Among 11 crystals that contain silicon, we look for one with a transverse speed of sound of 3.376 km/s, within 0.050 km/s, calculating each candidate separately with PET-OMat-S in UPET 0.3.1. The candidates and their known values of the mean atomic mass are given below.

| candidate | structure | mean atomic mass (u) |
|---|---|---|
| TiNiSi2 | Pmmn | 40.68 |
| SiGe4Sn5 | Cm | 91.22 |
| SiO2 | R32 | 20.03 |
| PdPt2IrSi4 | Pm | 100.14 |
| TaAlSiC | R3m | 62.01 |
| HfNi2PtSi4 | Pm | 75.41 |
| Zn2SiSnP4 | I-4 | 50.18 |
| ZrCu2Si2 | I4/mmm | 54.90 |
| SiGe2 | P3m1 | 57.78 |
| HfTiSi | P-62m | 84.81 |
| Hf3TaSiGe | Aem2 | 136.19 |

For crystals that contain silicon, earlier results suggest that the mean atomic mass and the transverse speed of sound tend to move in opposite directions. Candidates with a higher mean atomic mass are therefore expected to have a lower transverse speed of sound.

Calculating PdPt2IrSi4 first gives a transverse speed of sound of 2.710 km/s.

This is too low, so a crystal with a lower mean atomic mass is tried next: SiGe2, whose mean atomic mass is 57.78 u. It gives 3.416 km/s.

This crystal is the one that was looked for, and the search ends here.